We look for the share of Si replaced by Al that brings the maximum atomic spin moment of Co3RuSi4 (R3) to 0.392 μB within 0.007 μB, using PBEsol in VASP 6.6.1. The set of possible settings consists of 0, 6.25, 12.5 and 25 % and nothing in between.

We start at 12.5 % and obtain 0.336 μB. The result lies below the target. To find the direction, we run at 0 %, which yields 0.249 μB. A straight line through the last two runs reaches the target at about 20.5 %. The nearest available setting, 25 %, gives 0.395 μB. That is close enough to the target 0.392 μB, and the search ends. It takes three runs in total.

Below, the runs appear in the order in which we perform them.

| share replaced (%) | max. spin moment of an atom (μB) |
|---|---|
| 12.5 | 0.336 |
| 0 | 0.249 |
| 25 | 0.395 |